For MgGeO3 (R-3), which pressure brings the transverse speed of sound to 4.578 km/s? We accept a result within 0.009 km/s. Calculations are done with PBEsol, using VASP 6.6.1. Only 0, 4, 8 and 12 GPa can be used as settings.

The search begins at 0 GPa, where the value is 4.502 km/s.

As the first run was made at an end of the range and fell short, there is just one direction left to explore. Trying 4 GPa gives 4.578 km/s. Close enough. The search stops after two runs.